**Searching crystals of three elements for a target density**

Which of 9 crystals of three elements has a density of 6.10 g/cm³, within 0.30 g/cm³? The density is calculated with BEEF-vdW in VASP, one candidate at a time.

Each candidate's mean atomic mass is known in advance and listed below.

| candidate | structure | mean atomic mass (u) |
|---|---|---|
| Mg2TeSe | I-42d | 63.8 |
| MgCd5S6 | Cm | 64.9 |
| Zr2AlB6 | R-3m | 30.5 |
| ZnGeO3 | R3c | 37.2 |
| Hf3CdN4 | Pm-3m | 88.0 |
| TaV3C4 | Pm-3m | 47.7 |
| Ca2SiO4 | I4/mmm | 24.6 |
| Y2Si2O7 | C2/m | 31.5 |
| NbPt2Mo5 | P-4m2 | 120.4 |

Among crystals of three elements, earlier results link a higher mean atomic mass to a higher density in most cases. The search uses this. For Hf3CdN4, the first candidate, the density comes out as 12.03 g/cm³. Since the result lies above the target, Y2Si2O7 comes next, with a lower mean atomic mass of 31.5 u. Its value is 3.90 g/cm³. A straight line through the last two results puts the target at a mean atomic mass of about 46.8 u. Of the remaining candidates, TaV3C4 comes nearest, at 47.7 u, and gives 8.18 g/cm³. The last two results, joined by a straight line, place the target at a mean atomic mass of about 39.8 u. ZnGeO3, at 37.2 u, is nearest and gives 6.16 g/cm³. The search ends here. This crystal meets the target of 6.10 g/cm³.